Problem: find the biaxial strain in the (001) plane for which the density of SrCaTi2O6 (I-42m) is 4.843 g/cm³, within 0.020 g/cm³. Method: calculations with PBEsol, carried out in GPAW. We are restricted to runs at -4.5, -3, -1.5 and 0 %.

The search begins with a run at −4.5 %, which gives 4.899 g/cm³.

It is known that stretching a crystal usually lowers its density. Since the value so far is too high, this points the search toward −3 %, and that setting gives 4.809 g/cm³. The settings −4.5 % and −3 % are neighbours, and the target of 4.843 g/cm³ lies between their results, but neither result is within the tolerance. The closer of the two is −3 %, with 4.809 g/cm³. A straight line between the two results reaches the target at about −3.6 %.